Determination of the strain along [0001] under uniaxial stress that sets the isotopically pure lattice thermal conductivity at 300 K of SiC (P6_3mc)

The aim is to find the strain along [0001] under uniaxial stress at which SiC (P6_3mc) has an isotopically pure lattice thermal conductivity at 300 K of 327 W/(m K), within 5 W/(m K). The isotopically pure lattice thermal conductivity at 300 K is calculated with PBEsol in VASP. The settings at which a run can be performed are -1.5, 0, +1.5 and +3 %, and no intermediate values are available.

The search starts at 0 %, which gives 408 W/(m K).

Since the value is too high and its dependence on the setting is not yet known, a second run is made at +1.5 %. It gives 372 W/(m K).

A straight line through the last two runs reaches the target at about +3.4 %. The nearest available setting is +3 %, which gives 327 W/(m K).

The value is within the tolerance. The search ends.